Among 11 films with (001) faces, we look for an ionisation energy of 5.823 eV, within 0.090 eV. Calculations with PBEsol in VASP test the candidates one after another.

The mean nearest-neighbour distance of every candidate is known from earlier calculations. Here they are.

| candidate | crystal structure | film | mean nearest-neighbour distance (Å) |
|---|---|---|---|
| Zn3Cd2F10(001) | – | 8 Å, Cd at the surface | 2.0134 |
| LiGaO2(001) | I4_1/amd | 4.3 Å | 1.9911 |
| Al2Ga2GeO8(001) | C2/m | 7.6 Å | 1.8188 |
| NaLaO2(001) | I4_1/amd | 8.5 Å | 2.3729 |
| SiN2(001) | Pa-3 | 11.1 Å | 1.5950 |
| SrInP(001) | – | 9 Å, In at the surface | 2.6959 |
| Ga2AsP(001) | C2/m | 6.7 Å | 2.3425 |
| TiO2(001) | P2_1/c | 7.4 Å | 1.8291 |
| InAs(001) | Pa-3 | 3.7 Å | 2.5912 |
| MgZnO2(001) | I4_1/amd | 4.3 Å | 2.1084 |
| In2O3(001) | C2/c | 7.9 Å | 2.0317 |

For films with (001) faces, earlier results help. When the mean nearest-neighbour distance is larger, the ionisation energy is mostly lower. The choice follows this trend.

For MgZnO2(001), the first candidate, the calculation gives 4.603 eV.

This falls short. A smaller mean nearest-neighbour distance should help, so Al2Ga2GeO8(001) is tried. Its mean nearest-neighbour distance is 1.8188 Å, its result 6.754 eV.

A straight line through the last two results puts the target at a mean nearest-neighbour distance of about 1.9441 Å. Of those left, LiGaO2(001) comes nearest, at 1.9911 Å. It gives 5.779 eV.

Close enough. This is the crystal with a result near 5.823 eV, and no more candidates are needed.